The aim here is to find the biaxial strain in the (0001) plane at which GaIn3As4 (R3m) has a density of 5.413 g/cm³, to within 0.009 g/cm³. The runs were done with r2SCAN in the unnamed plane-wave code. Calculations are available only at the following settings: -0.8, 0, +0.8 and +1.6 %.

Starting from 0 %, the first result is 5.473 g/cm³. The value so far is too high. Since stretching a crystal usually lowers its density, the next setting to try is +1.6 %, which gives 5.348 g/cm³. A straight line through the last two runs reaches the target at about +0.77 %. The nearest available setting is +0.8 %, which gives 5.410 g/cm³. That meets the target within the tolerance, which ends the search after three runs.

The table below lists every run described above, in the order in which they were made.

\begin{tabular}{lr}
\hline
strain (\%) & density (g/cm³) \\
\hline
0 & 5.473 \\
1.6 & 5.348 \\
0.8 & 5.410 \\
\hline
\end{tabular}